The question addressed was at which share of Ba replaced by Sr the volume per atom of Ba2CaMoO6 (Fm-3m) attains 14.329 Å³, within 0.040 Å³. It was answered by r2SCAN calculations performed with GPAW. Calculations can be performed only at the following settings: 0, 25, 50, 75 and 100 %.

A first calculation was made at 25 %, yielding 14.637 Å³. With the value above the target and only one run available, a second point was required. At 75 %, 14.237 Å³ was obtained. Since the target is bracketed by the runs at 25 % and 75 %, 50 % was chosen as an intermediate setting. It yielded 14.450 Å³. No setting reaches the target within the tolerance. The target of 14.329 Å³ lies between the results for the neighbouring settings 50 % and 75 %, but neither result is close enough. The closest is obtained with 75 %, at 14.237 Å³. A straight line between the two results reaches the target at about 64 %.